We want to find, among 10 crystals that contain gallium, one whose band gap is 0.635 eV to within 0.060 eV. Each candidate is calculated in turn with LDA in Elk. Before these calculations, all structures were relaxed with r2SCAN. We already know the mean atomic mass of every candidate, as the table below shows.

| candidate | mean atomic mass (u) |
|---|---|
| Al2GaP3 (I-4m2) | 36.10 |
| GaSe (P6_3/mmc) | 74.35 |
| GaInO3 (R3m) | 46.51 |
| GaInSbAs (Pmm2) | 95.31 |
| LiGa2Pd (Heusler) | 63.20 |
| GaBN2 (P-4m2) | 27.14 |
| TiGa (P4/nmm) | 58.80 |
| Al2GaSb3 (I-4m2) | 81.49 |
| GaPt (CsCl type) | 132.40 |
| AlGaAg2S4 (I-4) | 55.09 |

Since earlier results for crystals that contain gallium show that a higher mean atomic mass mostly goes with a smaller band gap, this trend serves as a guide in the search.

For TiGa, the first candidate, the result is 0.000 eV. Being below the target, this points to a lower mean atomic mass, so we try Al2GaP3 at 36.10 u. It yields 1.461 eV. A straight line through the last two results puts the target at a mean atomic mass of about 48.93 u. Of the remaining candidates, GaInO3 comes nearest with 46.51 u, and it gives 0.410 eV. Here the search comes to an end without success. According to the guiding rule and the values computed so far, the wanted crystal should have a mean atomic mass from 36.10 u to 46.51 u, but no untried candidate lies in that range. The nearest result was that of GaInO3, 0.410 eV.